## Target longitudinal speed of sound within crystals of space group Imm2: candidate search

Sought is the crystal among 16 crystals of space group Imm2 with a longitudinal speed of sound of 7.146 km/s, within 0.200 km/s. The longitudinal speed of sound is calculated one candidate at a time with PET-OMAD-S in UPET. For each candidate, the volume per atom from previous calculations is shown in the table below.

| candidate | volume per atom (Å³) |
|---|---|
| Cd2HgSeS2 | 26.0 |
| Zn3Hg2SeS4 | 22.1 |
| Al2InSb3 | 30.8 |
| Ti2WMoCN | 12.2 |
| NbW2Mo | 16.0 |
| Ga2In3As4P | 25.4 |
| ZnCdHgS3 | 22.9 |
| Si3GeSn2 | 24.9 |
| Cu4Au3 | 13.9 |
| Hf2NbCN2 | 11.3 |
| Al2GaP2N | 16.7 |
| CsRbGeI5Br | 38.4 |
| Al5Sb3As2 | 26.5 |
| In3BiTe4Se2 | 28.4 |
| Ta3Nb5N8 | 10.4 |
| In5SbAs4 | 29.4 |

Earlier results for crystals of space group Imm2 show that those with a larger volume per atom mostly have a lower longitudinal speed of sound. This is used to guide the choice of candidates. For Hf2NbCN2, the first candidate, the longitudinal speed of sound comes out as 6.300 km/s. The result is too low. Ta3Nb5N8, whose volume per atom is smaller at 10.4 Å³, follows and gives 6.954 km/s. The search among the crystals ends here, since this one fulfils the condition.